The question was which of 10 crystals that contain indium had a maximum zone-centre phonon frequency without LO shift of 155.8 cm⁻¹, within 20.0 cm⁻¹. We calculated the maximum zone-centre phonon frequency without LO shift one candidate at a time, with PET-MAD-S 1.6 in UPET 0.3.1. Each candidate had a volume per atom from previous calculations. These values are listed below.

| candidate | structure | volume per atom (Å³) |
|---|---|---|
| In7CCl12 | R-3 | 26.06 |
| GaIn6As7 | R3m | 27.63 |
| In5Sn7 | I4mm | 29.50 |
| ScInAg2F6 | Fm-3m | 16.00 |
| AlInHgTe2S2 | C2 | 29.71 |
| In4BAs2N3 | R3m | 18.19 |
| InAg4Ge | P-6m2 | 18.57 |
| Y2ScInN4 | C2/m | 13.30 |
| Al3Ga4InSb8 | R3m | 29.88 |
| AlGaIn2Se4 | I-42m | 26.21 |

Among crystals that contain indium, a larger volume per atom had mostly gone with a lower maximum zone-centre phonon frequency without LO shift in earlier results. We used this to choose. We started with ScInAg2F6. It gave 445.3 cm⁻¹. Above the target. A crystal with a larger volume per atom was needed. We took InAg4Ge (18.57 Å³), which gave 166.9 cm⁻¹. The crystal matched the target. We stopped here.